The question is at which pressure the lattice parameter c of ZrMoN2 (P-3m1) reaches 5.694 Å, within 0.001 Å. I answer it with MACE-MPA-0 calculations in MACE 0.3.16. Only the following settings can be run: 0, 2.5, 5 and 7.5 GPa.

My first setting was 0 GPa, which gives 5.703 Å.

It is known that pressure usually shortens the lattice parameters. The value I have is too high, so I stepped to 2.5 GPa on the appropriate side and obtained 5.694 Å.

That is within tolerance, so I stopped there.